The aim is to find the shear strain between [001] and [110] at which BaTiO3 (cubic perovskite) has a band gap of 2.085 eV, to within 0.009 eV. The runs use MS2 in VASP 6.6.1. The settings available for the runs are 0, +1.8, +3.6 and +5.4 %, and no others.

The first run, at 0 %, gives 2.136 eV. The value from the first run, made at the extreme setting, is too high. With only one direction left, we take +1.8 % next. The result is 2.083 eV. This is within the tolerance, so the search ends here. Interpolated between the results, the setting for exactly 2.085 eV is about +1.73 %.